## Adjustment of thickness of a film with (11-20) faces to reach a set electron affinity for CdGeN2 (P3m1)

For CdGeN2 (P3m1), the thickness of a film with (11-20) faces giving an electron affinity of 4.95 eV, to within 0.01 eV, was sought through a series of calculations with PW91 in SIESTA 5.4.2. Structural relaxation had been carried out earlier with a different method, PBEsol. Calculations could be carried out only at 4.9, 6.6, 8.2 and 9.8 Å.

The run at 9.8 Å came first and gave 4.72 eV. At the outermost setting, the first run had returned a value below the target. The search continued on the one remaining side with 6.6 Å, which gave 4.81 eV. The change was in the right direction but too small. A run further along, at 4.9 Å, gave 4.95 eV. This was within the tolerance, and the search ended.

The runs were entered in the following table in the order in which they were performed.

\begin{tabular}{lr}
\hline
thickness (Å) & electron affinity (eV) \\
\hline
9.8 & 4.72 \\
6.6 & 4.81 \\
4.9 & 4.95 \\
\hline
\end{tabular}